Among 12 films with (100) faces that contain oxygen, we seek one with an ionisation energy of 5.1 eV within 0.2 eV. The ionisation energy is calculated for one candidate at a time with PBEsol in Quantum ESPRESSO 7.5. Previously calculated values of the mean nearest-neighbour distance are available for all candidates and are reported in the table that follows.

| candidate | crystal structure | film | mean nearest-neighbour distance (Å) |
|---|---|---|---|
| ZnSb2O6(100) | P4_2/mnm | 7.0 Å | 1.962 |
| CaLaAlO4(100) | I4mm | 9.3 Å | 2.031 |
| LaYV2O8(100) | I-4m2 | 7.3 Å | 1.804 |
| CsRbO2(100) | Imm2 | 4.2 Å | 2.081 |
| SiGeN2O(100) | P2_1 | 9.6 Å | 1.683 |
| MnSeO3(100) | Pnma | 6.0 Å | 1.795 |
| HfO2(100) | P4_2/nmc | 3.6 Å | 1.981 |
| TiSiO4(100) | C2/m | 4.4 Å | 1.790 |
| CaMnO3(100) | Pnma | 5.3 Å | 1.883 |
| SiO2(100) | rutile | 10.5 Å | 1.741 |
| SrCaTi2O6(100) | I-42m | 8.1 Å | 1.980 |
| KLaTiO4(100) | P4/nmm | 5.7 Å | 2.085 |

Earlier results for films with (100) faces that contain oxygen show that those with a larger mean nearest-neighbour distance mostly have a lower ionisation energy. This tendency guides the choice of candidates.

1. The initial candidate, TiSiO4(100), returns an ionisation energy of 6.0 eV.
2. This result is too high, so a crystal with a larger mean nearest-neighbour distance is chosen next: CaMnO3(100), with a mean nearest-neighbour distance of 1.883 Å. It gives 5.1 eV.

This crystal is therefore the one sought, and the search ends after two runs.